# Identifying one of the crystals that contain titanium with a specified formation energy

Of 13 crystals that contain titanium, the one whose formation energy equals -0.88 eV/atom to within 0.10 eV/atom is to be identified. Calculations are done singly, with PBE using the unnamed code. The candidates and their volume per atom, as obtained in earlier calculations, are as follows.

```
candidate    structure  volume per atom (Å³)
TiNbSi2Ge2        F222                15.373
ZrTi3N4           Cmmm                10.259
Ba2TiSnO6        Fm-3m                13.746
KHf2TiO6         Fm-3m                13.875
Ti2N2O          I4/mmm                14.293
Ti3Ni3SiGe2      P-62m                13.724
TiAlCo2         P4/mmm                12.428
Ti2TaVO8            P1                10.998
TiAl2Ni        Heusler                14.198
Ti2SN2          Cmc2_1                18.538
ZrTiO4          I4_1/a                10.988
Zr2TiSe6          Immm                22.904
KLaTi2O6          Pmm2                12.347
```

For crystals that contain titanium, previous results indicate that the formation energy is mostly higher when the volume per atom is larger. This is used to order the candidates.

Starting with KHf2TiO6, the result was -2.44 eV/atom. The result falls short of the target. The next candidate is therefore Ti2SN2, whose volume per atom is larger at 18.538 Å³. Its result was -1.24 eV/atom. The value lies below the target. The next calculation was for Zr2TiSe6, which has a larger volume per atom (22.904 Å³), and the result was -0.92 eV/atom. This identifies the crystal in question, and no further candidates were examined.